**Finding the biaxial strain in the (0001) plane at which Si3Ge (P3m1) reaches a wanted minimum direct gap**

Problem: at which biaxial strain in the (0001) plane does the minimum direct gap of Si3Ge (P3m1) reach 0.29 eV, within 0.03 eV? I answer this with PBE calculations in CP2K. I can only carry out calculations at -2.4, -1.2, 0, +1.2 and +2.4 % and at no other setting.

I start at 0 %, which gives 0.67 eV. This is too high, and one run does not tell me which way to go, so I try +2.4 %. It gives 0.30 eV. That is close enough to the target of 0.29 eV, and I stop.